Searching crystals that contain aluminium for a wanted minimum optical phonon frequency

The question is which of 10 crystals that contain aluminium reaches a minimum optical phonon frequency of 179.82 cm⁻¹ within 4.00 cm⁻¹. Each candidate gets its own PBEsol calculation in GPAW. I list the bulk modulus of each candidate here, as known from earlier calculations.

| candidate | bulk modulus (GPa) |
|---|---|
| Hf3AlC (Pm-3m) | 159 |
| AlOs2Mo (Heusler) | 298 |
| NbAl5 (P-3m1) | 97 |
| Al2GaSbAs2 (Imm2) | 65 |
| Al2Pt (P4/mmm) | 133 |
| Al2GaSb3 (I-4m2) | 54 |
| AlInBiAs (R3m) | 49 |
| Al2In2SbP3 (Amm2) | 67 |
| AlIn2AsP2 (I-4m2) | 70 |
| TiAlCuPt (F-43m) | 179 |

I rely on a trend seen in earlier results for crystals that contain aluminium: those with a higher bulk modulus mostly have a higher minimum optical phonon frequency. The first candidate is AlInBiAs, and its minimum optical phonon frequency comes out as 35.85 cm⁻¹. Too low, so I move to a higher bulk modulus and pick TiAlCuPt (179 GPa). The result is 98.18 cm⁻¹. The result is too low. Next is AlOs2Mo, whose bulk modulus is higher at 298 GPa, and it gives 177.52 cm⁻¹. That matches the target of 179.82 cm⁻¹, so the search ends here after three runs.